Ga2SeS (single layer): adjusting biaxial strain in its plane to reach a wanted mean nearest-neighbour distance

For Ga2SeS (single layer), we look for the biaxial strain in its plane that brings the mean nearest-neighbour distance to 2.364 Å, allowing a tolerance of 0.001 Å. Each run is a calculation with LDA in VASP 6.6.1. It is worth stating the constraint explicitly: the only settings available for runs are -1, -0.5, 0, +0.5 and +1 %.

We begin at 0 % and obtain 2.372 Å. The value so far is too high. Since stretching a crystal usually moves its atoms apart, the next setting should lie on the side this indicates, and so we take -0.5 %, which gives 2.368 Å.

A linear estimate from the last two runs puts the target at roughly -1.00 %. The nearest setting is -1 %, which gives 2.364 Å. That meets the tolerance, and we can stop after three runs.